**A search among crystals of space group I-42m for a target band gap**

This section searches 8 crystals of space group I-42m for one whose band gap equals 1.62 eV, allowing a deviation of 0.10 eV. Each candidate is calculated separately in VASP 6.6.1 with LMBJ. The calculations were performed on crystal structures that had first been relaxed with r2SCAN. The following table lists the known mean atomic mass of each candidate.

<table>
<tr><th>candidate</th><th>mean atomic mass (u)</th></tr>
<tr><td>CdCu2GeTe4</td><td>102.82</td></tr>
<tr><td>GaInAg2S4</td><td>66.07</td></tr>
<tr><td>Zn2AlAgS4</td><td>49.23</td></tr>
<tr><td>MgCu2GeTe4</td><td>91.80</td></tr>
<tr><td>Zn2AlAgO4</td><td>41.20</td></tr>
<tr><td>GaInCu2S4</td><td>54.98</td></tr>
<tr><td>GaInAu2S4</td><td>88.34</td></tr>
<tr><td>Li2GaInS4</td><td>40.83</td></tr>
</table>

For crystals of space group I-42m, previous results suggest that the mean atomic mass and the band gap tend to move in opposite directions: those with a higher mean atomic mass mostly have a smaller band gap. This serves as a guide in the present search.

As the first candidate, Zn2AlAgO4 is calculated, yielding a band gap of 2.01 eV. The result is above the target, which points to a crystal with a higher mean atomic mass. For Zn2AlAgS4, with a mean atomic mass of 49.23 u, the value obtained is 3.21 eV. The result for Zn2AlAgS4 moved away from the target, contrary to the rule of thumb, which shows that the mean atomic mass is not the only factor. To lower the result, a candidate with a higher mean atomic mass is selected, namely MgCu2GeTe4 (91.80 u). It yields 0.48 eV. This value is too low, so a crystal with a lower mean atomic mass is considered next: GaInAg2S4, whose mean atomic mass is 66.07 u. It gives 1.61 eV. This crystal is therefore the one that was sought, and the search ends after four runs.